Wanted is the biaxial strain in the (0001) plane at which the minimum direct gap of Si (P6_3/mmc) comes to 0.719 eV, give or take 0.030 eV. The answer comes from calculations with r2SCAN in the unnamed code. Results can be obtained at 0, +1.2, +2.4 and +3.6 % only.

The search begins at 0 %, which gives 1.363 eV.

The first run used a setting at one end of the range. Its value was too high. Only settings on one side remain. The next run uses +1.2 %. It gives 1.141 eV.

Joined by a straight line, the last two runs reach the target at about +3.5 %. So the next run is at +3.6 %, the nearest setting available. It gives 0.702 eV.

This matches the target of 0.719 eV within the tolerance. The search stops here.

Each run above appears in the table below. The rows follow the order of the runs.

```
strain (%)  minimum direct gap (eV)
0                             1.363
1.2                           1.141
3.6                           0.702
```